This search varies the share of Cl replaced by Br for CsCdCl3 (cubic perovskite). The target is a density of 4.82 g/cm³, give or take 0.04 g/cm³. The calculations use PBEsol in GPAW. We can run at 0, 33.3, 66.7, 83.3 and 100 %. No other settings are possible.

The first run, at 0 %, gives 4.16 g/cm³. The first run at an extreme setting gave a value that was too low. This leaves settings on one side only. We therefore try 33.3 %. The result is 4.44 g/cm³. Drawing a straight line through the last two results gives about 78 %. The nearest setting we can use is 83.3 %. There the value is 4.80 g/cm³. This is within the tolerance of the target, 4.82 g/cm³. The search ends here, after three runs.